To find the biaxial strain in the (0001) plane at which SiGe (P3m1) has a volume per atom of 22.5 Å³, within 0.1 Å³, a series of PBEsol calculations was run in GPAW. Only the settings 0, +1, +2 and +3 % were available for the runs.

A first calculation at +1 % returns 21.8 Å³.

At this point the result is too low. It is known that stretching a crystal usually gives it more volume. This points the search toward +3 %, where the value is 22.5 Å³.

This is within the tolerance of the target, so the search ends here.